We ask at which uniaxial strain along z the energy above the undeformed crystal of KZnF3 (cubic perovskite) reaches 1.7 meV/atom, within 0.2 meV/atom. We answer this with PBEsol calculations in the unnamed plane-wave code. Calculations are available only at +0.6, +1.2, +1.8 and +3 %.

We begin with +1.2 %, which gives 0.8 meV/atom. The result to date is too low. The next step follows from the fact that the energy rises as the crystal is deformed further. Setting +1.8 % gives 1.7 meV/atom. The target, 1.7 meV/atom, is thus met within the tolerance. In total the search took two runs.